Setting the electronic permittivity of CsCu2Br3 (Cmcm) by biaxial strain in the (001) plane

This memo tracks a search on CsCu2Br3 (Cmcm). The biaxial strain in the (001) plane is varied until the electronic permittivity is 3.546 within 0.006. All runs use PBE in the unnamed plane-wave code. Results can be obtained only for -3.6, -2.4, -1.2 and 0 %.

The first run is at −2.4 %. It gives 3.586. Too high, and one point cannot show the trend. Second run at 0 %: 3.510. By a straight line through the last two results, the target lies at about −1.1 %. Closest setting: −1.2 %. It gives 3.549. This falls within the tolerance, and the search is done.

Table of all runs, in the order performed:

| strain (%) | electronic relative permittivity |
|---|---|
| −2.4 | 3.586 |
| 0 | 3.510 |
| −1.2 | 3.549 |